Which of 11 crystals that contain lutetium has a Debye temperature of 314 K, within 10 K? We calculate the Debye temperature for one candidate at a time, with PBEsol in VASP.

One property is known from the start: the mean atomic mass. The table lists it for every candidate.

| candidate | structure | mean atomic mass (u) |
|---|---|---|
| LuRh3B | Pm-3m | 98.90 |
| RbLuS2 | R-3m | 81.14 |
| LuAlIn2 | P4/mmm | 107.90 |
| LuYScAlO6 | R3 | 43.18 |
| LuAlGa2O6 | R3 | 43.74 |
| RbLuF4 | R-3m | 56.07 |
| LuPd2Si2 | I4/mmm | 88.80 |
| LuYO3 | R3c | 62.37 |
| Lu2NbAlO7 | Cm | 52.89 |
| LuTlCu2 | Heusler | 126.61 |
| La3LuS4 | Pm-3m | 89.99 |

Earlier results give a useful hint, at least for crystals that contain lutetium. The mean atomic masses and Debye temperatures mostly move in opposite directions. So a candidate with a higher mean atomic mass likely has a lower Debye temperature.

We start with LuAlIn2. The result is 251 K. To bring the value up, we need a lower mean atomic mass. La3LuS4 has 89.99 u and gives 303 K. A linear estimate puts the ideal mean atomic mass at about 86.20 u. Among those left, LuPd2Si2 is nearest with 88.80 u. It gives 317 K. That matches the target of 314 K. The search ends here, after three runs.